The question here is at which pressure the lattice parameter c of HfTa2SiC2 (P-3m1) reaches 9.238 Å, within 0.005 Å. It is answered with PBEsol calculations in Quantum ESPRESSO. Calculations for this entry are available only at 0, 2.5, 5 and 10 GPa.

Starting at 0 GPa, the calculation gives 9.288 Å. The value so far is too high, and since pressure usually shortens the lattice parameters, the next setting to try is 5 GPa, which gives 9.239 Å. At 5 GPa the calculation gives 9.239 Å, which is close enough to 9.238 Å. In all, two runs were needed.